Which of 10 crystals that contain silicon has a mean nearest-neighbour distance of 1.812 Å, within 0.030 Å? The mean nearest-neighbour distance is calculated for one candidate at a time, with RPBE in VASP.

For every candidate, the mean atomic mass is already available:

| candidate | structure | mean atomic mass (u) |
|---|---|---|
| Ir2SiGe | Pmn2_1 | 121.3 |
| ZrSi2N4 | I-42d | 29.1 |
| Ir2RuSi6 | I4/mmm | 72.7 |
| Ni2Pt2MoSi4 | P3m1 | 79.5 |
| NiSi2 | fluorite | 38.3 |
| SiGe2Sn | P-4m2 | 73.0 |
| Si2B13 | R-3m | 13.1 |
| ZrSiC2 | P3m1 | 35.8 |
| WSiC2 | R3m | 59.0 |
| SrSi2 | P6/mmm | 47.9 |

The rule for crystals that contain silicon is simple. A higher mean atomic mass mostly comes with a larger mean nearest-neighbour distance. So mean atomic mass guides the search.

Start with Ir2SiGe. The result is 2.473 Å. The value is too high. A lower mean atomic mass should help, so we try WSiC2 (59.0 u). It gives 1.948 Å. From the last two results, a straight line points to a mean atomic mass near 42.9 u. NiSi2 is nearest among the rest, at 38.3 u. It gives 2.373 Å. The rule of thumb did not hold for NiSi2. Its result moved away from the target. The mean atomic mass is not all that counts. The search goes on. We are too high, which points to a crystal with a lower mean atomic mass. With 29.1 u, ZrSi2N4 fits, and it gives 1.807 Å. ZrSi2N4 meets the target with 1.807 Å.